### Finding the right strain along [110] under uniaxial stress for a chosen band gap in NbAsO5 (P4/nmm)

At which strain along [110] under uniaxial stress does the band gap of NbAsO5 (P4/nmm) reach 3.27 eV, to within 0.01 eV? Calculations with PBE in GPAW 26.7.0 can answer that. Here the choice is restricted: a run can be set up at -2, -1, 0, +1 and +2 %, but nowhere else.

The search opens at 0 %, with a result of 3.20 eV. This lies below the target. A second run at -1 % is needed to find the direction, and it gives 3.23 eV. Drawing a straight line through the last two results points to roughly -2.3 %. The closest setting on offer, -2 %, yields 3.27 eV. That meets the target within the tolerance, so no further runs are needed.